Adjusting the strain along [1-100] under uniaxial stress to obtain the required uniaxial stress in CdCl2 (R-3m)

Using VASP with PBE+D3(BJ), a series of runs is made to locate the strain along [1-100] under uniaxial stress at which the uniaxial stress of CdCl2 (R-3m) matches −0.53 GPa to within 0.07 GPa. Calculations can be run only at the following settings: -1.5, -0.75, +0.75 and +1.5 %.

Run one is made at −0.75 % and gives −0.32 GPa.

The value so far is too high. Since more stretching needs more tensile stress, the next setting lies on the side this indicates, and −1.5 % gives −0.65 GPa. Linear interpolation between the results for −1.5 % and −0.75 % reaches the target of −0.53 GPa at about −1.23 %, which is not an available setting. Neither neighbour lies within tolerance, and the nearer result is that of −1.5 %, at −0.65 GPa.